# Identifying a crystal of suitable elastic constant C11 among crystals that contain gallium

To find an elastic constant C11 of 194.98 GPa within 7.00 GPa among 10 crystals that contain gallium, the candidates are calculated one by one with PET-MAD-S 1.6 in UPET 0.3.1. The following table reports the mean nearest-neighbour distance of each candidate from earlier calculations.

```
candidate   structure  mean nearest-neighbour distance (Å)
Ga7As6P            R3                               2.4240
Ga2In2N3F3         R3                               1.9775
Al2GaAs3        I-4m2                               2.4562
GaInAg2O4       P-3m1                               2.0807
V2GaC            R-3m                               2.1865
Ga2TeS           R-3m                               2.7392
Ga4P3N            R3m                               2.2020
Ga3Pt2Sn          R3m                               2.5779
Ga4InBi3P2        R3m                               2.5356
Sc3GaC          Pm-3m                               2.4127
```

Within crystals that contain gallium, earlier results link a larger mean nearest-neighbour distance to a smaller value of elastic constant C11 in most cases. The candidates are chosen accordingly.

1. Starting with Al2GaAs3, the elastic constant C11 is found to be 127.57 GPa.
2. Too low a value calls for a smaller mean nearest-neighbour distance, so Ga4P3N (2.2020 Å) follows. It gives 168.13 GPa.
3. From a linear estimate, the target corresponds to a mean nearest-neighbour distance of about 2.0337 Å. The search continues with GaInAg2O4, whose mean nearest-neighbour distance of 2.0807 Å is nearest, and obtains 192.99 GPa.

The search ends with GaInAg2O4, whose value of 192.99 GPa meets the target after three runs.